We search 10 crystals that contain aluminium for a bulk modulus of 92.4 GPa, within 4.0 GPa, running PET-OMat-S in UPET 0.3.1 on a single candidate at each step.

For each candidate, earlier calculations supply the formation energy, shown in the table that follows.

| candidate | structure | formation energy (eV/atom) |
|---|---|---|
| AlCuAg | P3m1 | -0.0185 |
| AlGa4InAs6 | Cm | -0.3240 |
| ScAl3 | Cu3Au type | -0.4518 |
| AlInB2Sb4 | Cm | 0.3721 |
| AlGa3Sb2P2 | Fmm2 | -0.2383 |
| Al3InP2N2 | Pm | -0.5862 |
| Al4B4P3N5 | Pm | -0.5115 |
| Al3Ga3Bi2SbAs3 | Cm | -0.1693 |
| Al7Ni2Cu3Ru2 | P4mm | -0.4827 |
| AlAg7 | Fm-3m | -0.0444 |

Earlier results for crystals that contain aluminium show that those with a higher formation energy mostly have a lower bulk modulus. This guides the choice of the next candidate.

The search begins with Al7Ni2Cu3Ru2. Its bulk modulus comes out at 147.6 GPa. To bring the result down toward the target, we choose a higher formation energy: AlAg7 with -0.0444 eV/atom, giving 90.9 GPa. That identifies the crystal in question, which ends the search after two runs.